# Crystals that contain oxygen selected by mean nearest-neighbour distance

Which of 10 crystals that contain oxygen has a mean nearest-neighbour distance of 1.93 Å, to within 0.01 Å? The mean nearest-neighbour distance is obtained candidate by candidate from PBE calculations in CP2K 2026.2.

The table below lists the candidates together with their known mean atomic mass.

```
candidate  structure  mean atomic mass (u)
BaTi2PbO6       Amm2                 53.63
TaNbAl2O8         P2                 37.98
Zr3Hf3O2          C2                105.14
HfTi3O8         Immm                 37.51
Lu2Sn2O7        C2/m                 63.58
CaTi2ZnO6     P4/mmm                 29.72
SiSn3O8          R-3                 42.68
SiGeN2O           Cc                 28.95
ScTaAl2O7       Cmmm                 35.62
CaLa2HfO6     P2_1/c                 59.24
```

Earlier results for crystals that contain oxygen show that those with a higher mean atomic mass mostly have a larger mean nearest-neighbour distance. This trend guides the choice of candidates. The first candidate is CaLa2HfO6, with a mean nearest-neighbour distance of 2.17 Å. The value lies above the target. The search therefore moves to SiGeN2O, with a lower mean atomic mass of 28.95 u, and obtains 1.70 Å. A straight line through the last two results places the target at a mean atomic mass of about 43.77 u. Of the remaining candidates, SiSn3O8 comes closest (42.68 u) and gives 1.93 Å. With its result inside the tolerance, this crystal is the one sought, and no further candidates are examined.